Calculations with HSE06 in the unnamed code are used to identify, among 10 films that contain silver, a crystal with a minimum direct gap of 2.596 eV, within 0.060 eV. Candidates are taken one at a time.

Values of mean nearest-neighbour distance from earlier calculations are available for all candidates and are given below.

| candidate | crystal structure | film | mean nearest-neighbour distance (Å) |
|---|---|---|---|
| BaAgSeF(100) | P4/nmm | 4.3 Å | 2.58 |
| MgAg2GeTe4(100) | I-42m | 12.7 Å | 2.64 |
| Ag3PSe4(100) | Pmn2_1 | 15.7 Å | 2.37 |
| Al2CuAgTe4(100) | I-42m | 12.1 Å | 2.58 |
| Mg2AlAgS4(100) | I-42m | 8.5 Å | 2.29 |
| CdAg2SiS4(100) | I-42m | 8.3 Å | 2.24 |
| AgSbS(100) | Pnma | 12.3 Å | 2.45 |
| InAg2BS4(100) | I-4 | 8.3 Å | 2.12 |
| Ag2SiSe3(100) | Cmc2_1 | 6.0 Å | 2.37 |
| BaAgP(11-20) | P6_3/mmc | 8.9 Å | 2.73 |

For films that contain silver, a larger mean nearest-neighbour distance has in earlier results usually been accompanied by a smaller minimum direct gap. The next candidate was selected accordingly.

The search begins with BaAgP(11-20), which gives 1.094 eV. To raise the result, a candidate with a smaller mean nearest-neighbour distance is selected: Mg2AlAgS4(100) (2.29 Å), giving 2.618 eV. This crystal is therefore the one sought.